## Finding a target density among crystals of three elements

Our goal is a density of 8.493 g/cm³, within 0.200 g/cm³, among 12 crystals of three elements. We run r2SCAN in the unnamed code on one candidate at a time.

Before starting, here is the mean atomic mass of every candidate, taken as known.

```
candidate  structure  mean atomic mass (u)
Zr4HfO10        I4/m                 46.89
ZrAlNi2     P6_3/mmc                 58.90
Al2In3N5         R3m                 46.85
HfCd2O4         Pbam                 66.76
RbBrO3           R3m                 42.67
ZnFeO2        P4/mmm                 38.31
LaAg3B2       P6/mmm                 80.69
ZnAgN       P6_3/mmc                 62.42
MgZn7O8         P3m1                 38.12
Ti3NbO8           Cm                 30.37
LiMgBi        P4/nmm                 80.08
YSc4N5        I4/mmm                 33.88
```

The choice is guided by what earlier results show for crystals of three elements: where the mean atomic mass is higher, the density is mostly higher as well. First we calculate ZnFeO2 and get 6.470 g/cm³. The value is below the target, so we go to a higher mean atomic mass. ZrAlNi2, with 58.90 u, gives 6.759 g/cm³. To bring the result up, we choose LiMgBi, whose mean atomic mass of 80.08 u is higher. Its result is 5.757 g/cm³. The result for LiMgBi breaks the rule of thumb, a reminder that the mean atomic mass is not the only factor. The search continues. Since the result is too low, the next candidate should have a higher mean atomic mass. We take LaAg3B2 (80.69 u) and get 8.349 g/cm³. Its value is close enough to 8.493 g/cm³, which makes it the crystal we wanted. The search took four runs.